For NbCr2 (cubic Laves), the share of Cr replaced by Mo that brings the mean nearest-neighbour distance to 2.566 Å within 0.010 Å was sought through calculations with HSE12s in the unnamed plane-wave code. Calculations can be performed only at the following settings: 0, 25, 75 and 100 %.

At 75 %, the first calculation yielded 2.656 Å. The result exceeds the target. Since one run cannot indicate the direction, a further run was made at 0 %, which yielded 2.561 Å. This result is within the tolerance, so the search was concluded.